### A search for elastic constant C33 among crystals that contain boron

Which of 16 crystals that contain boron has an elastic constant C33 of 564 GPa, within 20 GPa? The elastic constant C33 is calculated with MACE-MPA-0 in MACE 0.3.16, one candidate at a time. For every candidate, earlier calculations provide the volume per atom, listed below.

```
candidate         volume per atom (Å³)
ScGa3B4O12 (R32)                   9.6
BSbN2 (R3m)                       10.8
B5As2P3 (R3m)                     12.6
WMoB2 (I4_1md)                    10.5
HfTaB2 (P4/mmm)                   13.2
LaNiBP (P4/nmm)                   16.7
Fe6Ge2B (P-62m)                   11.2
AlB2Sb2P (P3m1)                   18.6
ZrHgB2O6 (R-3)                    11.9
AlBN2 (P3m1)                       8.3
MoB2 (I4_1/amd)                    8.7
MnFeB2 (I-4m2)                     7.7
GaCuBSe4 (I-4)                    21.0
LaGeB12 (P4/mmm)                  10.3
TaB2 (I4_1/amd)                    9.1
LaScB2Se6 (R-3)                   25.7
```

For crystals that contain boron, earlier data suggest the volume per atom and the elastic constant C33 mostly move in opposite directions: a larger volume per atom usually means a lower elastic constant C33. This steers the search.

For the first candidate, B5As2P3, the calculated elastic constant C33 is 344 GPa. Too low, so the next pick has a smaller volume per atom. That is AlBN2, at 8.3 Å³, and it comes out at 589 GPa. By a straight line through the two latest points, the target corresponds to a volume per atom of about 8.7 Å³. We pick MoB2, at 8.7 Å³, and get 571 GPa. That matches 564 GPa closely enough, so this crystal is the one.